The search concerns GaIn3Sb2As2 (Pmm2) and asks which share of In replaced by Al brings its mean nearest-neighbour distance to 2.535 Å, within 0.005 Å. The answer is obtained from PBEsol calculations in VASP 6.6.1. Calculations are available only at 0, 33.3, 66.7 and 100 %.

The search begins at 100 %, where the result is 2.527 Å. A value that is too low at the very edge of the range leaves only one direction open. Accordingly, 33.3 % is tried next, with a result of 2.580 Å. As the target falls between the values obtained at 33.3 % and 100 %, an intermediate run is made at 66.7 %. The result is 2.550 Å. Although 2.535 Å lies between the results for 66.7 % and 100 %, which are adjacent among the available settings, both results lie outside the tolerance. The best available setting is therefore 100 %, with 2.527 Å. Linear interpolation between the two gives approximately 88 % as the point where the target would be met.